The aim is to find the pressure that brings the lattice parameter a of Y2ScInN4 (R3m) to 3.3275 Å, to within 0.0040 Å. Calculations use PBEsol in VASP. Runs can only be done at 0, 4, 8 and 16 GPa.

The first run, at 0 GPa, gives 3.3520 Å.

It is known that pressure usually shortens the lattice parameters. As the current value is too high, the search moves to 4 GPa and obtains 3.3290 Å. This lies within the tolerance of the target, so the search ends after two runs.